We look for the strain along [0001] under uniaxial stress that brings the band gap of Al2InAs3 (P3m1) to 1.34 eV, with a tolerance of 0.01 eV. The calculations use G0W0@PBE as implemented in ABINIT. The structures used here come from a prior relaxation with PBEsol. The choice is restricted to the settings 0, +0.8, +1.6 and +2.4 %, since runs are possible at these values only.

The search begins at +0.8 %, with a result of 1.26 eV. The value is below the target. One run alone cannot tell us the direction, so we try +2.4 % next and obtain 1.09 eV. From a linear estimate based on the last two runs, the target lies at about +0.05 %. Running at 0 %, the nearest available setting, yields 1.34 eV. This is close enough to the target of 1.34 eV, within the tolerance, and the search ends after three runs.